Searching crystals of space group P2_1/m for a target band gap

We screen 11 crystals of space group P2_1/m for a band gap of 5.230 eV, with a tolerance of 0.200 eV. Each calculation uses HSE06@PBE in GPAW and treats a single candidate. Before computing these properties, we relaxed each structure with r2SCAN.

The mean atomic mass is already known for every candidate, as listed below.

| candidate | mean atomic mass (u) |
|---|---|
| Si2GeN4 | 26 |
| LuTa3O9 | 66 |
| Ba2GeSe2S2 | 81 |
| Ag3SiP7 | 52 |
| Si2SnN4 | 33 |
| Si2PbN4 | 46 |
| CdPb3Te2Se2 | 143 |
| Ge2SiN4 | 33 |
| SnSO3 | 40 |
| Na2H3CO4F | 13 |
| Ge2SnN4 | 46 |

Earlier results for crystals of space group P2_1/m show that a higher mean atomic mass mostly goes with a smaller band gap. This trend guides the choice of candidates.

The search begins with Na2H3CO4F. Its band gap is 7.162 eV. The result is too high. We therefore pick a crystal with a higher mean atomic mass: Si2PbN4, at 46 u. It gives 2.199 eV. By a linear estimate, the target corresponds to a mean atomic mass of about 26 u. Si2GeN4, at 26 u, is the nearest remaining choice. It yields 5.262 eV. The target, 5.230 eV, is thus met by this crystal. In total the search took three runs.